Which of 9 crystals that contain hydrogen reaches a width of the top valence band of 2.50 eV, within 0.03 eV? To answer this, I computed the width of the top valence band of one candidate at a time with PBEsol in the unnamed plane-wave code.

For all candidates the mean atomic mass is available beforehand. I list it in the following table.

```
candidate  structure  mean atomic mass (u)
MgH2            Pbcn                  8.77
Mg2FeH6        Fm-3m                 12.28
Mg2RuH6        Fm-3m                 17.30
InHO2           Pnnm                 36.96
AlHO2           Pnnm                 15.00
Cs2NaInH6      Fm-3m                 40.97
InHO2         Pmn2_1                 36.96
NaOH          P2_1/m                 13.33
RbOH          P2_1/m                 34.16
```

For crystals that contain hydrogen, previous results indicate that the width of the top valence band is mostly smaller when the mean atomic mass is higher. This guided my selection.

The first candidate was Mg2RuH6, for which I obtained a width of the top valence band of 0.95 eV. The result lies below the target, which calls for a lower mean atomic mass. I took MgH2, at 8.77 u, and its calculation gave 2.49 eV. This matches the target of 2.50 eV within the tolerance, so the search ended here after two runs.